# Search for the biaxial strain in the (0001) plane that gives Sc4In3N7 (R-3m) a target strain normal to the plane

The search concerns Sc4In3N7 (R-3m): which biaxial strain in the (0001) plane gives a strain normal to the plane of −0.5 %, within 0.1 %? It is carried out with PET-OMAD-S in UPET. Calculations are possible at -2, -1, +1 and +2 % and at no other setting.

First, +2 % is tried, giving −1.1 %. So far the result is too low. It is known that a crystal that is stretched in a plane usually gets thinner across it. The next setting was therefore −1 %, which gave 0.6 %. A straight line through the two latest results meets the target at about +0.9 %. The setting +1 % is taken as nearest and gives −0.5 %. The target is reached within the tolerance, and the search is stopped.